At what biaxial strain in the (001) plane does Si5GeN8 (I-4) reach a mean nearest-neighbour distance of 1.759 Å, to within 0.001 Å? Calculations with PBEsol in VASP can settle this. The choice is limited to -0.8, 0, +0.8 and +1.6 %, so any answer has to be one of those.

A first calculation at 0 % comes out at 1.750 Å. The value so far is too low. Since stretching a crystal usually moves its atoms apart, the next setting to try is +0.8 %, and that gives 1.754 Å. A linear estimate from the last two runs says about +1.80 %. So the next run is at +1.6 %, the nearest available, giving 1.759 Å. That meets the target within the tolerance, and the search ends here.